Target volume per atom among crystals of space group Pm-3n

Sought is a crystal among 8 crystals of space group Pm-3n whose volume per atom is 16.53 Å³ (within 0.70 Å³). Candidates are calculated one after the other with PBEsol, using the unnamed plane-wave code.

Known values of mean atomic mass for all candidates are given in the following table.

\begin{tabular}{lr}
\hline
candidate & mean atomic mass (u) \\
\hline
Tl & 204.38 \\
SrPd3O4 & 58.86 \\
Nb & 92.91 \\
Re & 186.21 \\
Cr & 52.00 \\
SiC & 20.05 \\
Zn & 65.38 \\
La & 138.91 \\
\hline
\end{tabular}

For crystals of space group Pm-3n, earlier results indicate that the volume per atom is mostly larger when the mean atomic mass is higher. This trend was applied when selecting candidates.

1. A first calculation for Cr yields 11.30 Å³.
2. The value lies below the target, and a candidate with a higher mean atomic mass is taken: Nb (92.91 u), which gives 17.92 Å³.
3. The linear estimate from the last two results is a mean atomic mass of about 84.32 u. The remaining candidate nearest to that is Zn, at 65.38 u, and it gave 14.33 Å³.

Search outcome: no match. According to the guiding rule and the values computed so far, the wanted crystal should have a mean atomic mass in the range 65.38 u to 92.91 u. No candidate left untested falls within this range. The closest value, 17.92 Å³, was given by Nb.